Among 12 crystals that contain lead, the one with a minimum direct gap of 1.93 eV, within 0.10 eV, is sought. Candidates are calculated one after another with PW91, using FLEUR. The structures used here had been relaxed previously with a separate method, PBEsol. The table below lists each candidate together with its mean atomic mass, which is already known.

```
candidate           mean atomic mass (u)
TiSnPb2O6 (P4/mmm)                    68
Lu2Pb2O7 (Fd-3m)                      80
CdPbS2 (P3m1)                         96
Ba2HfPbO6 (P4/mmm)                    76
ZrTiPb2O6 (I4/m)                      65
CdPbSe2 (R-3m)                       119
TaPbSbO6 (F-43m)                      67
Pb2SeS (R-3m)                        131
KPb2PCl2 (P-6m2)                      93
Pb3SeS2 (P-3m1)                      127
Pb3Te2S (I4/mmm)                     151
BaZr2PbO6 (Pmm2)                      62
```

Among crystals that contain lead, earlier calculations indicate that those with a higher mean atomic mass generally have a smaller minimum direct gap, and the selection was made on this basis. For the first candidate, Pb3Te2S, the minimum direct gap comes out as 0.25 eV. The value falls short of the target. The next candidate therefore has a lower mean atomic mass: CdPbS2, at 96 u, which gives 1.87 eV. As the result lies within the tolerance, the search ended with this crystal.